At which pressure does the density of Sc2PBr (P4/mmm) reach 5.1 g/cm³, within 0.1 g/cm³? We answer this with calculations using PET-MAD-S 1.6 in UPET. We can only run the calculations at the following settings: 0, 4, 8 and 12 GPa. Values in between are not available.

Our first run is at 0 GPa. It gives 4.5 g/cm³. Our result is too low, so we need to move the setting. We know that pressure raises the density. That points us to 4 GPa, which gives 4.7 g/cm³.

The linear estimate from the last two runs is about 12.0 GPa. The closest setting we can use is 12 GPa, which gives 5.0 g/cm³. Good, that lies within the tolerance of the target value. The search ends here.